A target density of 5.56 g/cm³, with a tolerance of 0.10 g/cm³, is set for TiBe (CsCl type). The required share of Be replaced by Ga is located by calculations with r2SCAN in VASP 6.6.1. The available settings are limited to 0, 33.3, 66.7 and 100 %.

The initial calculation is performed at 33.3 % and yields 4.68 g/cm³. The value lies below the target. To establish the direction, a further run is made at 100 %, which gives 6.24 g/cm³.

The last two runs, joined by a straight line, point to about 71 %. The nearest setting that can be used is 66.7 %, where 5.50 g/cm³ is found. With this, 5.56 g/cm³ is reached within the tolerance, and no further setting is tried.